r2SCAN calculations in the unnamed plane-wave code are used to find the share of Al replaced by Ga at which the lattice parameter c of Al3InO6 (R3) equals 13.5155 Å to within 0.0400 Å. Runs are available at 0, 33.3, 66.7 and 100 % and at no other settings.

The search opens with a run at 100 %, which gives 13.6857 Å. With the first run at a limit of the range and its value too high, the remaining choices all lie on one side. The run at 33.3 % yields 13.4122 Å.

Fitting a straight line through the last two runs, we expect the target near 58 %. The closest setting available is 66.7 %, and there the result is 13.6267 Å. No setting reaches the target of 13.5155 Å. It lies between the results for the neighbouring settings 33.3 % and 66.7 %, but neither is within the tolerance. The closest is 33.3 %, with 13.4122 Å. A straight line between the two results would reach the target at about 49 %.